Which of 12 crystals that contain caesium has a volume per atom of 15.98 Å³, within 0.20 Å³? The volume per atom is calculated for one candidate at a time, with PBE+U in VASP 6.6.1. The following table gives the known mean atomic mass of every candidate.

```json
[
  {"candidate": "Cs2FeP2O7 (Cc)", "mean atomic mass (u)": 41},
  {"candidate": "Cs2Mn3CoF12 (R-3m)", "mean atomic mass (u)": 40},
  {"candidate": "Cs2MnNiF6 (R3m)", "mean atomic mass (u)": 49},
  {"candidate": "CsRb2Fe2F7 (I4/mmm)", "mean atomic mass (u)": 46},
  {"candidate": "CsCo2O3 (C2/m)", "mean atomic mass (u)": 50},
  {"candidate": "CsGaNiF6 (Imma)", "mean atomic mass (u)": 42},
  {"candidate": "Cs4MnFe3F12 (R-3m)", "mean atomic mass (u)": 49},
  {"candidate": "Cs2KMn3F9 (R3m)", "mean atomic mass (u)": 43},
  {"candidate": "Cs3CoF5 (P4/mbm)", "mean atomic mass (u)": 61},
  {"candidate": "CsNbV3O9 (Pmn2_1)", "mean atomic mass (u)": 37},
  {"candidate": "CsTiCoF7 (Cmcm)", "mean atomic mass (u)": 37},
  {"candidate": "CsCrCoF7 (Cmcm)", "mean atomic mass (u)": 38}
]
```

Since earlier results for crystals that contain caesium show that a higher mean atomic mass mostly comes with a larger volume per atom, the candidates are chosen with this in mind. Starting with Cs3CoF5, the volume per atom is found to be 24.09 Å³. This is too high, so a crystal with a lower mean atomic mass is chosen next: CsCrCoF7, with a mean atomic mass of 38 u. It gives 15.88 Å³. This agrees with the target of 15.98 Å³ within the tolerance, which identifies the crystal sought after two runs.